## Search for a target Debye temperature among crystals with the zinc-blende structure

Calculations with SevenNet-l3i5 in SevenNet 0.13.0, made for one candidate at a time, are used to identify which of 12 crystals with the zinc-blende structure has a Debye temperature of 307.9 K, within 30.0 K. Earlier calculations give the volume per atom of each candidate, as listed below.

| candidate | volume per atom (Å³) |
|---|---|
| InP | 26.39 |
| ZnO | 12.39 |
| AlSb | 30.33 |
| GaSb | 29.32 |
| GePb | 33.51 |
| SiC | 10.50 |
| CdO | 17.13 |
| InAs | 29.67 |
| AlN | 10.66 |
| InN | 16.19 |
| GeSn | 28.92 |
| CdTe | 36.36 |

Guided by earlier results for crystals with the zinc-blende structure, in which a larger volume per atom mostly came with a lower Debye temperature, the search picks its candidates accordingly.

1. The search starts with AlSb, whose Debye temperature is found to be 214.4 K.
2. Too low a result leads to InP, a candidate with a smaller volume per atom (26.39 Å³). The calculation gives 318.3 K.

Since its value falls within the tolerance, this crystal is the one sought.